### AgCl (rock salt): matching a target electronic permittivity by adjusting the biaxial strain in the (001) plane

Using Quantum ESPRESSO with LDA, we search for the biaxial strain in the (001) plane at which AgCl (rock salt) has an electronic permittivity of 5.78, to within 0.01. Runs can be done at -1, 0, +1 and +2 %, but not at any setting in between or beyond.

We start at 0 % and get 5.87. The value is above the target, but one run alone cannot tell us which way to move. A second run at -1 % gives 5.90.

The direction was wrong. Going to the other side, at +2 %, gives 5.78. That is close enough to the target of 5.78, so the search ends after three runs.

Here is the full list of runs, kept in the order in which we made them.

| strain (%) | electronic relative permittivity |
|---|---|
| 0 | 5.87 |
| -1 | 5.90 |
| 2 | 5.78 |